Looking for the right volume per atom among crystals of four elements

The search is for one of 13 crystals of four elements with a volume per atom of 20.22 Å³, give or take 0.60 Å³. Each candidate is calculated in turn with r2SCAN+rVV10 in the unnamed plane-wave code. To guide the search, the mean atomic mass of each candidate is listed below:

| candidate | structure | mean atomic mass (u) |
|---|---|---|
| Li4ZrCO6 | C2 | 18.92 |
| Ga2Cu2Se3S | C2 | 66.94 |
| Ga2In3As3P2 | R3m | 77.06 |
| Ta2Re2Te7Se | P3m1 | 142.21 |
| ZrHfSi2S2 | P4mm | 65.00 |
| Li4GeCO6 | C2 | 17.37 |
| Lu3YNi4Sb4 | P-43m | 111.30 |
| Ti3WMo2Se12 | P-62m | 81.50 |
| TiTaNbRu3 | P4mm | 104.16 |
| Si4Ge4Pb3C3 | R3m | 75.75 |
| Y7ScIn4N12 | I4/mmm | 53.94 |
| In2CdSnO6 | P-6m2 | 55.68 |
| Mn3Cd2Re3Ge4 | Cmmm | 103.23 |

Previous results give us a rule of thumb for crystals of four elements. When their mean atomic mass is higher, their volume per atom is mostly larger too, and this guides the choice.

Our first calculation, for In2CdSnO6, gives 13.60 Å³.

Since the value falls short, we look for a higher mean atomic mass and choose Mn3Cd2Re3Ge4, with 103.23 u. Its result is 17.50 Å³.

A linear estimate from the last two results points to a mean atomic mass near 136.39 u. Of those still untested, Ta2Re2Te7Se is closest at 142.21 u, and it comes out at 25.90 Å³.

Drawing a straight line through the last two points suggests a mean atomic mass of roughly 115.85 u. The nearest remaining candidate is Lu3YNi4Sb4 (111.30 u), which gives 20.11 Å³.

That matches the target of 20.22 Å³, so this crystal is the one the search was after.